This section records a search among 12 crystals that contain barium for one with an elastic constant C11 of 84 GPa, within 6 GPa. Each candidate was calculated in turn with PBEsol in VASP.

The following table shows, for every candidate, the formation energy known from earlier calculations.

```
candidate          structure  formation energy (eV/atom)
BaMgGa3                I-4m2                     -0.4241
BaSiF6                  R-3m                     -3.5826
BaHfZn2               P4/mmm                     -0.0643
BaAlGe                 P-6m2                     -0.5062
BaPbO3      cubic perovskite                     -1.7695
Ba3ZrPb2O9             P-3m1                     -2.3277
BaTiS3                  P4mm                     -1.6878
BaCaC2O6                R-3m                     -2.3412
BaTiSe3                 P3m1                     -1.2417
BaMg4                 I4/mmm                      0.0176
BaPd2Bi2              P4/mmm                     -0.5003
Ba2NaBrO6              Fm-3m                     -1.5657
```

I relied on a trend seen in earlier results for crystals that contain barium: where the formation energy is higher, the elastic constant C11 mostly falls. I started with Ba3ZrPb2O9, which gives 233 GPa. Since the result is too high, the next candidate has a higher formation energy. I chose BaMg4 (0.0176 eV/atom), which gives 21 GPa. A straight line through the last two results puts the target at a formation energy of about -0.6794 eV/atom. Of the remaining candidates, BaAlGe comes nearest, at -0.5062 eV/atom. It gives 109 GPa. The linear estimate from the last two results is a formation energy of about -0.3574 eV/atom. Among the remaining crystals, BaMgGa3 with -0.4241 eV/atom is nearest, and its result is 78 GPa. This is the crystal sought, with a value that matches 84 GPa within the tolerance.